### Finding the biaxial strain in the (001) plane that gives TiCoCu2 (P4mm) the wanted density

At which biaxial strain in the (001) plane does the density of TiCoCu2 (P4mm) come to 7.646 g/cm³, within 0.007 g/cm³? Calculations with PBE in Quantum ESPRESSO answer this. Only the settings 0, +0.5, +1 and +1.5 % can be used for the calculations.

At 0 %, the first calculation gives 7.688 g/cm³. With the result too high, the choice of the next setting follows from the fact that stretching a crystal usually lowers its density. Running +0.5 % gives 7.641 g/cm³. This meets the tolerance, and no further runs are needed.